We look for the pressure at which RbGeI3 (cubic perovskite) has a volume per atom of 43.15 Å³. A deviation of up to 0.20 Å³ is accepted. Each run is a CHGNet 0.3.0 calculation with the chgnet package. Runs can be done at 0, 0.5, 1, 1.5 and 2 GPa and nowhere else. Any answer has to come from one of these settings.

The first run, at 1 GPa, gives 41.25 Å³.

The last result is too low. The relevant physics is that pressure lowers the volume per atom. 0 GPa lies on the side this suggests. Its result is 43.13 Å³. This matches 43.15 Å³ within the tolerance. No further runs are needed.